At which pressure does the mean nearest-neighbour distance of PdWSeS3 (P3m1) reach 2.427 Å, within 0.001 Å? I answer this question with rev-vdW-DF2 calculations in VASP. The settings at which I am able to carry out runs are 0, 1.5, 3 and 4.5 GPa.

A run at 0 GPa comes first, and it yields 2.432 Å. My result is too high at this point. Since pressure usually brings the atoms closer together, the next setting should be 1.5 GPa. It gives 2.427 Å. With this I have reached 2.427 Å within the tolerance, after two runs in all.